This entry determines the biaxial strain in the (0001) plane at which Ge (P6_3/mmc) attains a volume per atom of 21.8 Å³, within a tolerance of 0.1 Å³. The calculations use PET-OMAD-S and were run in UPET 0.3.1. It should be understood that results can be obtained solely at -4.5, -3, -1.5 and 0 %.

The search begins at 0 %, where the value obtained is 22.8 Å³.

The next run uses -1.5 % and gives 22.3 Å³. This setting was chosen because the value so far was too high, and stretching a crystal usually gives it more volume.

Drawing a straight line through the two most recent results, one expects the target at roughly -3.0 %. At -3 %, the nearest setting to this, the value is 21.8 Å³.

The deviation from the target is within the tolerance, and the search ends here.

A complete list of the runs, arranged in the order in which they were made, is given below.

| strain (%) | volume per atom (Å³) |
|---|---|
| 0 | 22.8 |
| -1.5 | 22.3 |
| -3 | 21.8 |